This entry documents a search for the thickness of a hydrogen-capped film with (10-10) faces at which SiGe (wurtzite) attains an ionisation energy of 4.669 eV (tolerance 0.010 eV), using r2SCAN in GPAW 26.7.0. The search is restricted to the computed settings, namely 6.8, 10.1, 13.5 and 16.9 Å.

The search begins at 10.1 Å, where the result is 4.514 eV. The result lies below the target. To establish the direction, a second calculation is performed at 16.9 Å, which yields 4.392 eV. The last step went the wrong way. A run on the other side, at 6.8 Å, gives 4.667 eV. The search therefore ends, having required three runs in total.

The table below summarises the runs described above, listed in the sequence in which they were made.

| thickness (Å) | ionisation energy (eV) |
|---|---|
| 10.1 | 4.514 |
| 16.9 | 4.392 |
| 6.8 | 4.667 |